The aim was to find the share of Ga replaced by Zn at which the maximum gap near the Fermi level of Ga2Te5 (I4/m) reached 1.217 eV, within 0.006 eV. This was done with r2SCAN-L calculations in VASP. The structures used here had previously been relaxed with r2SCAN. The calculations were restricted to the settings 0, 6.25, 12.5 and 25 %, and no other values were accessible.

At 6.25 %, the first run gave 1.192 eV. The value was too low. Since one run alone did not show which way to go, a second run followed at 0 %, giving 1.219 eV. Since this fell within the tolerance, the search stopped after two runs.